At which pressure does the Fermi velocity of Ir (fcc) come to 8.131 ×10⁵ m/s, within 0.020 ×10⁵ m/s? We answer this with PBE calculations in FLEUR MaX-R8.1. We take the crystal structures as relaxed with r2SCAN and do not relax them again. Runs are available at 0, 5, 10 and 15 GPa and at no other setting.

Our first run uses 0 GPa and returns 7.722 ×10⁵ m/s. Because the first run sits at an extreme setting and falls short of the target, every remaining candidate lies on one side of it. The next run uses 5 GPa and yields 7.861 ×10⁵ m/s. From the last two runs, a linear estimate puts the target at about 14.7 GPa. The run at 15 GPa, the nearest available setting, returns 8.121 ×10⁵ m/s. With this the search reaches 8.131 ×10⁵ m/s within the tolerance and stops.